A density of 15.5 g/cm³, within 0.3 g/cm³, is sought among 11 crystals that contain platinum. For this purpose, the candidates are calculated individually with Quantum ESPRESSO 7.5 at the PBE level.

For all candidates, the mean atomic mass is available beforehand. The values are listed below.

```
candidate          mean atomic mass (u)
Pt2SiGe (Pmn2_1)                 122.72
LiIn2Pt (Heusler)                107.92
Co2PdPt (P4/mmm)                 104.84
Pt2Ge (P6_3/mmc)                 154.26
TiPt3Si3Ge (Pm)                   98.75
Pt2Si (P-62m)                    139.41
PtRu2 (P-62m)                    132.41
Ta5NbPtIr (Pmm2)                 173.12
Fe3Co2Pt (Cmmm)                   80.08
ZrNiPtSi2 (I-4m2)                 80.23
V2PtP2Br2 (C2/m)                  74.10
```

Among crystals that contain platinum, earlier results indicate that the density is mostly higher where the mean atomic mass is higher. This trend was used in selecting candidates. The first candidate is Pt2SiGe, for which a density of 12.7 g/cm³ is obtained. A crystal with a higher mean atomic mass is required because the result lies below the target. Pt2Ge, with a mean atomic mass of 154.26 u, is calculated next and gives 16.1 g/cm³. From a linear estimate, a mean atomic mass of about 148.69 u is expected to give the target. The calculation is therefore performed for Pt2Si (139.41 u), the closest remaining candidate, giving 15.6 g/cm³. This is within the tolerance of the target, 15.5 g/cm³, and this crystal is therefore identified as the one sought. The search ended after three runs.